### Finding the right pressure for a target volume per atom in CoGe (P2_13)

Using r2SCAN in GPAW, I looked for the pressure at which the volume per atom of CoGe (P2_13) equals 11.96 Å³ to within 0.03 Å³. I could only run the calculations at 0, 2, 4, 6 and 8 GPa, so the answer has to come from those settings.

I started at 0 GPa and got 12.02 Å³. So far the value was too high. It is well established that pressure lowers the volume per atom, so the next setting to try was 2 GPa, and it gave 11.89 Å³. Here the search comes up empty. The results for 0 GPa and 2 GPa, two neighbouring settings, lie on either side of the target of 11.96 Å³, but both fall outside the tolerance. 0 GPa is the closer, giving 12.02 Å³, and a straight line between the two reaches the target near 0.9 GPa.